I looked for one of 11 crystals of space group R3m with a band gap of 2.88 eV within 0.04 eV, calculating the candidates one by one with WC in Quantum ESPRESSO. For the geometries, I used structures that had been relaxed with PBEsol beforehand.

For guidance, the table below gives the known mean atomic mass of each candidate.

```
candidate   mean atomic mass (u)
GaBAs2                     57.59
GaBSb2                     81.01
TlSbPBr                   109.25
Al2GaInP4                  45.30
Si4SnC5                    29.11
In5As4P                    90.48
MgAlGaO4                   26.43
Be3Hg2SeS4                 63.54
ZrSiC2                     35.83
MgRh4O8                    43.38
GaBP2                      35.62
```

Earlier results for crystals of space group R3m show that those with a higher mean atomic mass mostly have a smaller band gap, and I used that to guide the choice.

GaBP2 was calculated first and gave a band gap of 0.28 eV. That is too low, so the next candidate had a lower mean atomic mass: MgAlGaO4, at 26.43 u. It gave 2.89 eV. So this is the crystal in question, and the search ended after two runs.